Screening crystals that contain caesium for a target band gap

This search looks among 8 crystals that contain caesium for one with a band gap of 3.073 eV, within 0.080 eV. Candidates are calculated one by one with PBE in CP2K 2026.2. Earlier calculations give the formation energy of each candidate. The table lists these values.

```
candidate,structure,formation energy (eV/atom)
Cs2YAuCl6,Fm-3m,-1.797
CsPbI2Cl,P4/mmm,-1.307
CsTeSeO6,Imma,-0.719
CsHgCl3,cubic perovskite,-1.243
Cs2Au2I3Cl3,Fmm2,-1.003
Cs3ScV2O8,P-3m1,-2.530
Cs12BiSb3,Pm-3m,-0.305
CsZrCl3,P6_3/mmc,-1.761
```

Earlier results for crystals that contain caesium show a trend. Those with a higher formation energy mostly have a smaller band gap. We use this to guide the choice. The first candidate is Cs2Au2I3Cl3. Its band gap comes out at 0.671 eV. The value falls short of the target. Cs3ScV2O8, whose formation energy is lower at -2.530 eV/atom, is calculated next. It gives 3.018 eV. This matches the target of 3.073 eV. The search stops with this crystal.